Which of 12 crystals of space group P3m1 reaches a volume per atom of 22.4 Å³, within 0.9 Å³? We compute candidates one by one using PBE in GPAW. For guidance we list the known mean atomic mass of each candidate:

| candidate | mean atomic mass (u) |
|---|---|
| Si2Ge3Pb | 80.2 |
| ZnPbTe2 | 131.9 |
| GaBSbP | 58.3 |
| BaZr2TiPb2O9 | 61.7 |
| Ta2NbVSi2 | 93.7 |
| Al3As2N | 40.8 |
| Ba2TeO | 104.6 |
| SiGeSn | 73.1 |
| Zn2Cd2TeS3 | 72.4 |
| Zn2HgO3 | 63.2 |
| Sr3SiSe | 74.0 |
| Nb2Si3C5 | 33.0 |

Earlier results for crystals of space group P3m1 show that those with a higher mean atomic mass mostly have a larger volume per atom. This guides the choice of candidates.

First candidate: Zn2HgO3. Its volume per atom comes out at 14.0 Å³. Too low. We pick Ta2NbVSi2 with a higher mean atomic mass of 93.7 u and obtain 16.9 Å³. That is too low, so we move to a crystal with a higher mean atomic mass: Ba2TeO, at 104.6 u. It gives 40.2 Å³. The search ends with no match after three runs. Judging by the results and the guiding rule, the wanted mean atomic mass lies between 93.7 u and 104.6 u, but the untried candidates offer nothing there. The best result remains 16.9 Å³ for Ta2NbVSi2.